# Finding the strain along [11-20] under uniaxial stress that gives MgZnGe2O6 (R3) a desired volume per atom

Using LAMMPS 22 Jul 2025 with rigid-ion Morse, we looked for the strain along [11-20] under uniaxial stress at which MgZnGe2O6 (R3) attains a volume per atom of 9.746 Å³, accepting results within 0.006 Å³. Runs are available at -2.4, -1.6, -0.8 and 0 % and at no other settings.

Beginning at -1.6 %, we find 9.759 Å³. The value so far is too high. Since stretching a crystal usually gives it more volume, the next run moved to -2.4 %, which gave 9.728 Å³. The target of 9.746 Å³ is bracketed by the results for -2.4 % and -1.6 %, adjacent settings, but both miss the tolerance. The best available choice is -1.6 %, giving 9.759 Å³. Drawing a straight line between the two results, the target would be reached at about -1.94 %.